To find the share of Se replaced by S at which the lattice parameter a of Sb2Se3 (Pnma) is 11.2291 Å, within 0.0300 Å, I ran a series of calculations with PBE+D3(BJ) in VASP 6.6.1. The settings open to us are 0, 33.3, 66.7, 91.7 and 100 %, and no other values can be run.

I started at 66.7 % and got 11.4105 Å. Since the result was too high and one point alone gives no direction, I added a run at 100 %, which came out at 11.1640 Å. A linear estimate from the last two runs gives roughly 91.2 %, and since 91.7 % is the nearest available setting, I ran that and obtained 11.2294 Å. Since this lies within the tolerance, the search was complete after three runs.